## Searching crystals that contain yttrium for a target density of states near the Fermi level

To find a crystal among 13 crystals that contain yttrium with a density of states near the Fermi level of 0.73 states/eV per atom to within 0.05 states/eV per atom, sequential PBE calculations were carried out in CP2K. For each candidate, the mean nearest-neighbour distance had been obtained in earlier calculations. These values are shown below.

```
candidate     structure  mean nearest-neighbour distance (Å)
Y2AlAs3           P-6m2                               2.8376
YZnPt              I4mm                               2.8551
YNi2Si2          I4/mmm                               2.4602
KYPt2P2            Pmm2                               2.6142
YInPd      half-Heusler                               2.9013
YSc2N3            P-3m1                               2.3110
YCuTeO             P3m1                               2.2537
YTaZnRe           F-43m                               2.8830
YNb                R-3m                               3.2167
YGa2Pd             Cmmm                               2.6704
LuYMgOs           F-43m                               3.0346
YC2              I4/mmm                               1.6813
YAu           CsCl type                               3.1215
```

Among crystals that contain yttrium, a larger mean nearest-neighbour distance had mostly gone with a higher density of states near the Fermi level in earlier results, and this was used to select the next candidate.

The first candidate was YNi2Si2, with a calculated density of states near the Fermi level of 0.63 states/eV per atom. Since the value fell short of the target, the next candidate was chosen with a larger mean nearest-neighbour distance. The calculation for KYPt2P2 (2.6142 Å) yielded 0.40 states/eV per atom. Contrary to the guiding tendency, the result for KYPt2P2 moved away from the target. Factors other than the mean nearest-neighbour distance evidently played a role, and the search continued. To raise the result, we selected YInPd, whose mean nearest-neighbour distance of 2.9013 Å was larger, and obtained 1.46 states/eV per atom. A straight line through the last two results placed the target at a mean nearest-neighbour distance of about 2.7036 Å. Of the remaining candidates, YGa2Pd came closest, with 2.6704 Å, and gave 0.52 states/eV per atom. Drawing a straight line through the last two results gave an estimated mean nearest-neighbour distance of about 2.7220 Å. The closest remaining candidate was Y2AlAs3, with 2.8376 Å, which gave 0.20 states/eV per atom. Against the expected tendency, Y2AlAs3 gave a value further from the target. The mean nearest-neighbour distance was therefore not the only factor, and the search went on. To raise the result, we selected YTaZnRe, whose mean nearest-neighbour distance of 2.8830 Å was larger, and obtained 0.73 states/eV per atom. The search among crystals ended here, as this candidate matched the target within the tolerance.